**Finding a crystal with a set volume per atom among crystals that contain arsenic**

This search covers 14 crystals that contain arsenic. The target is a volume per atom of 27.3 Å³, with a tolerance of 0.3 Å³, and I calculate the candidates singly with PBE+D3(BJ) in CP2K. For every candidate I already have the mean atomic mass, given in this table.

```
candidate,mean atomic mass (u)
In2AsP (P-4m2),83.88
Al4SbAs2P (Cm),51.31
GaIn2AsP2 (Imm2),72.71
Al2B2AsPN2 (P-6m2),26.19
AlIn2SbAs2 (P3m1),88.04
AlGa2InAs4 (P-4m2),72.62
AlAs (wurtzite),50.95
AlGa2In3As3P3 (P31m),69.05
Ga4As3P (P-4m2),66.83
In5As4P (I-4),90.48
In2AsP (Pmn2_1),83.88
AlIn5As6 (Cm),87.55
In4Sb3As (Amm2),112.44
GaSb2AsP2 (I-4m2),75.02
```

For crystals that contain arsenic, the volume per atom is mostly larger where the mean atomic mass is higher, according to earlier results. This guided my choice. I started with AlIn2SbAs2. Its volume per atom comes out as 28.7 Å³. Above target, so the next candidate is In2AsP (P-4m2), with a lower mean atomic mass of 83.88 u. It gives 27.2 Å³. This crystal meets the target of 27.3 Å³, and I stopped the search here.